Among 10 elemental crystals, a crystal with a Young's modulus of 116.39 GPa within 10.00 GPa is sought. The Young's modulus is obtained for one candidate after another from PW91 calculations in VASP. The table below lists the volume per atom of each candidate, as known from earlier calculations.

| candidate | structure | volume per atom (Å³) |
|---|---|---|
| Au | fcc | 18.07 |
| Si | P6_3/mmc | 20.43 |
| Pd | fcc | 15.35 |
| Ni | fcc | 10.89 |
| Rh | fcc | 14.12 |
| Ta | bcc | 18.32 |
| Cu | fcc | 12.01 |
| Ir | fcc | 14.66 |
| Cs | bcc | 115.39 |
| Si | I4/mmm | 21.59 |

The selection relies on a trend seen in earlier results for elemental crystals: those with a larger volume per atom mostly have a lower Young's modulus.

Starting with Ta, the calculation yields a Young's modulus of 167.21 GPa. To lower the result, the next crystal has a larger volume per atom: Si (I4/mmm), at 21.59 Å³. Its calculation gives 118.46 GPa. This is the crystal in question, and no further candidates are examined.